**Which biaxial strain in the (111) plane brings the mean nearest-neighbour distance of Fe (bcc) to a set value**

At which biaxial strain in the (111) plane does Fe (bcc) have a mean nearest-neighbour distance of 2.391 Å, within 0.003 Å? To find out, we run PBEsol calculations in VASP 6.6.1 at several settings. Calculations are available only at 0, +1.5, +3 and +4.5 %, so the answer has to be chosen from among these settings.

A first calculation at +4.5 % yields 2.358 Å.

We started at one end of the available settings, and the value there is too low. Only the settings on the opposite side can help, so the next run uses +3 % and yields 2.373 Å.

A straight line through the last two runs reaches the target at about +1.2 %. The nearest available setting is +1.5 %, which gives 2.390 Å.

Since this lies within the tolerance of the target value, we stop here, having made three runs in total.

Each run mentioned above appears once in the table that follows, in the order it was done.

```
strain (%)  mean nearest-neighbour distance (Å)
4.5                                       2.358
3                                         2.373
1.5                                       2.390
```